## Selecting from crystals that contain zinc by Young's modulus

Here we search 14 crystals that contain zinc for a Young's modulus of 59.7 GPa within 10.0 GPa. We run r2SCAN+rVV10 calculations in the unnamed code, one candidate after the other. From earlier calculations we already know the mean nearest-neighbour distance of every candidate. These values are collected in the following table.

\begin{tabular}{lr}
\hline
candidate & mean nearest-neighbour distance (Å) \\
\hline
ZnO (P4\_2/mnm) & 1.9322 \\
ZnCoSe2 (P-4m2) & 2.4783 \\
MgZnCd2S2O2 (Amm2) & 2.1136 \\
Mg3ZnO4 (R-3m) & 2.0985 \\
ZnO (wurtzite) & 1.9645 \\
Mg3ZnO4 (Cmmm) & 2.0944 \\
ZnO (zinc blende) & 1.9654 \\
ZrZnF6 (Fm-3m) & 2.0079 \\
ZnCl2 (R-3m) & 2.4539 \\
MgZnGe2O6 (R3) & 1.8908 \\
ZnBe3Te2SeS (Cm) & 2.2747 \\
ZnCoTe2 (P-4m2) & 2.6452 \\
ZnBe3O4 (I-42m) & 1.6898 \\
MgZnSn2O6 (R3) & 2.0281 \\
\hline
\end{tabular}

We can use what is known about crystals that contain zinc. In earlier results, those with a larger mean nearest-neighbour distance mostly had a lower Young's modulus, and we choose the next candidate accordingly.

We begin with ZnBe3O4, which gives 289.9 GPa. To bring the result down, we pick a crystal with a larger mean nearest-neighbour distance, namely ZnCl2 at 2.4539 Å. The calculation gives 36.6 GPa. The result is below the target, so the next candidate should have a smaller mean nearest-neighbour distance. We take ZnBe3Te2SeS, whose mean nearest-neighbour distance is 2.2747 Å, and get 106.7 GPa. After three runs, the search ends without a match. The results so far, together with the rule that guided the search, place the wanted crystal at a mean nearest-neighbour distance between 2.2747 Å and 2.4539 Å, but none of the untried candidates falls in that range. The closest result was that of ZnCl2, at 36.6 GPa.